Calculations with PBEsol in VASP were used to find the biaxial strain in the (001) plane at which Zn6Te3Se2S (Pm) attains an in-plane stress of 1.87 GPa, within 0.40 GPa. Results can be obtained at -3, -1.5, +1.5 and +3 %, and at no other settings.

The first run, at -3 %, gave -3.89 GPa. Because more stretching needs more tensile stress, a value that is too low indicates on which side the next setting should lie. Accordingly, +1.5 % was tried, with a result of 1.70 GPa. With this, the target was reached to within the tolerance after two runs in total.